For AlIn3O6 (R3), the share of In replaced by Ga is to be found at which the volume per atom equals 10.71 Å³ to within 0.10 Å³. The question is answered by calculations with PBE, using VASP. No settings other than 0, 33.3, 66.7 and 100 % were considered in the calculations.

The search is started at 0 %, where 11.97 Å³ is obtained.

A value that was too high was obtained in the first run, which used one of the two extreme settings. The remaining candidates all lay on one side, and 33.3 % was taken next. The result was 11.04 Å³.

Continuing in the same direction, a run at 66.7 % is made, as the last step fell short. It yields 10.51 Å³.

The closest result, 10.51 Å³, was obtained with 66.7 %, but it lies outside the tolerance, as does the result for the other neighbouring setting. Of the two settings, 33.3 % and 66.7 %, neither reaches 10.71 Å³, which lies between their results. Linear interpolation gives about 54 %.